We search 10 crystals of space group C2 for a volume per atom of 13.15 Å³, within 0.40 Å³. One candidate is calculated at a time, with PET-OMat-S in UPET.

Candidates and their known mean atomic mass:

```json
[
  {"candidate": "TiVSi3Ge", "mean atomic mass (u)": 43},
  {"candidate": "ZrHfSi2Ge2", "mean atomic mass (u)": 79},
  {"candidate": "ZrTi2NbSi6Ge2", "mean atomic mass (u)": 49},
  {"candidate": "Au9HgSn2", "mean atomic mass (u)": 184},
  {"candidate": "YSc2B3N6", "mean atomic mass (u)": 25},
  {"candidate": "CsRbGa2S4", "mean atomic mass (u)": 61},
  {"candidate": "Ga4Ag2As2SeS3", "mean atomic mass (u)": 68},
  {"candidate": "Al3B5N8", "mean atomic mass (u)": 15},
  {"candidate": "MgZn3C4N8", "mean atomic mass (u)": 24},
  {"candidate": "Ti3NbSi4Ge4", "mean atomic mass (u)": 53}
]
```

The search relies on a rule for crystals of space group C2. From earlier results, those with a higher mean atomic mass mostly show a larger volume per atom.

Candidate 1 is Ga4Ag2As2SeS3, with a result of 23.40 Å³. Above the target, so we move to a lower mean atomic mass. Al3B5N8 has 15 u and gives 8.98 Å³. A straight line through the last two results puts the target at a mean atomic mass of about 30 u. Among those left, YSc2B3N6 comes nearest (25 u). It gives 13.34 Å³. This crystal meets the target of 13.15 Å³. The search ends here.